# Search over share of Ge replaced by Si for a target volume per atom of Ge (diamond)

Which share of Ge replaced by Si gives Ge (diamond) a volume per atom of 20.78 Å³, within 0.20 Å³? Runs with r2SCAN in the unnamed code settle it. Calculations are limited to the settings 0, 37.5, 50, 87.5 and 100 %.

A first calculation at 100 % yields 20.17 Å³.

An extreme setting was tried first. Its result falls short of the target, which leaves settings on one side only. Next: 87.5 %, with 20.44 Å³.

The step was in the right direction but fell short. Continuing to 50 % gives 21.32 Å³.

Neither 50 % nor 87.5 %, two neighbouring settings, gives a result within the tolerance, although 20.78 Å³ lies between their results. 87.5 % comes closest with 20.44 Å³. The interpolated setting is about 73 %.